Search over biaxial strain in the (100) plane for a chosen volume per atom of Ni4SiGe3 (Pm)

Using PBEsol in VASP, I search for the biaxial strain in the (100) plane that gives Ni4SiGe3 (Pm) a volume per atom of 13.16 Å³, with a tolerance of 0.02 Å³. Calculations can be run at 0, +1, +2 and +3 %, but not at values in between or beyond these.

The run at 0 % comes first and gives 12.80 Å³. So far the result has been too low. Stretching a crystal usually gives it more volume, which is why I chose +2 % for the next run. The result was 13.06 Å³. Drawing a straight line through the last two points, I expect the target at about +2.8 %. The run at +3 %, the nearest setting, gives 13.17 Å³. That is within the tolerance, so the search stops here.